The question addressed here is what pressure gives Ti2Si3C5 (P3m1) a minimum direct gap of 1.152 eV, within 0.006 eV. It is answered by a sequence of PBE calculations in CP2K 2026.2. All structures used here were previously relaxed with PBEsol. Calculations are available only at the following settings: 0, 5, 10 and 20 GPa.

A first calculation at 0 GPa returns 1.216 eV. At the extreme setting used first, the value was too high. This leaves only the settings on one side to be tried. The run at 5 GPa gives 1.186 eV.

A straight line through the last two runs reaches the target at about 10.7 GPa. The nearest available setting is 10 GPa, which gives 1.156 eV. The result is within the tolerance, so no further run is needed. In total, three runs were made.

The table that follows gathers all of the runs described above, in their original order.

```
pressure (GPa)  minimum direct gap (eV)
0                                 1.216
5                                 1.186
10                                1.156
```